Calculations with LDA in CP2K 2026.2 are used to determine the pressure at which BiFeO3 (P4mm) has a volume per atom of 12.38 Å³, within 0.03 Å³. Runs can be carried out at 0, 1, 2 and 3 GPa, and at no other settings.

Starting at 0 GPa, the calculation returns 12.56 Å³. As the result is too high and pressure lowers the volume per atom, the search moves to 1 GPa. That run gives 12.43 Å³.

Although the last step went the right way, it fell short, so the next run is made further on at 2 GPa. It yields 12.30 Å³. The target 12.38 Å³ falls between the results for 1 GPa and 2 GPa, which are adjacent settings. Both miss the tolerance. Closest: 1 GPa, at 12.43 Å³. A straight line between the two results crosses the target near 1.4 GPa.